The question is which of 10 crystals that contain boron has a minimum direct gap of 2.28 eV, within 0.30 eV. Candidates were calculated one after another with PBEsol+D3(BJ) using Quantum ESPRESSO 7.5.

Values of the volume per atom, obtained in earlier calculations, are available for all candidates and are listed below.

| candidate | volume per atom (Å³) |
|---|---|
| AlBN2 (P3m1) | 8.1 |
| BN (wurtzite) | 5.8 |
| BPO4 (I-4) | 10.4 |
| BAs (wurtzite) | 13.3 |
| AlBP2 (P3m1) | 15.4 |
| AlBN2 (P-6m2) | 11.6 |
| BP (zinc blende) | 11.3 |
| B3As2P (Imm2) | 12.6 |
| BN (zinc blende) | 5.8 |
| BP (wurtzite) | 11.3 |

For crystals that contain boron, earlier results indicate that the minimum direct gap is mostly smaller where the volume per atom is larger. This was taken into account when the candidates were chosen. The first candidate is BPO4, whose minimum direct gap was calculated as 7.71 eV. As the value exceeded the target, AlBP2, whose volume per atom is larger at 15.4 Å³, was calculated next and gave 1.29 eV. A crystal with a smaller volume per atom was needed after this low value, and BAs, at 13.3 Å³, was calculated, giving 2.25 eV. With this, the sought crystal was found after three runs in total.